**The shear strain ε_xz at which MoSi2 (I4/mmm) reaches the wanted energy above the undeformed crystal**

In this part we want to find the shear strain ε_xz at which the energy above the undeformed crystal of MoSi2 (I4/mmm) reaches 4.6 meV/atom, within 0.5 meV/atom. To answer this we ran calculations with PBEsol in the unnamed plane-wave code. The runs were limited to +0.29, +0.57, +0.86, +1.14, +1.43 and +1.71 %, so no other settings were available to us.

We started at +0.86 % and got 2.5 meV/atom. So far the value is too low. We know that the energy rises as the crystal is deformed further, so the next step was +1.43 %, which gave 7.0 meV/atom. The runs at +0.86 % and +1.43 % enclose the target. At +1.14 %, between them, the result is 4.4 meV/atom. This is close enough to 4.6 meV/atom, and we are done after three runs.